The question addressed was at which share of In replaced by Ga the formation energy of AlIn3O6 (R3) attains −2.08 eV/atom, within 0.01 eV/atom. It was answered by PBE calculations performed with Quantum ESPRESSO. No runs can be carried out except at 0, 33.3, 66.7 and 100 %.

The search was started at 66.7 %. The result was −1.99 eV/atom. With the value above the target and only one run available, a second point was required. At 33.3 %, −1.93 eV/atom was obtained. As the last step was in the wrong direction, 100 %, on the other side, was tried next. The result was −2.08 eV/atom. The tolerance is met, and the search is concluded with three runs in total.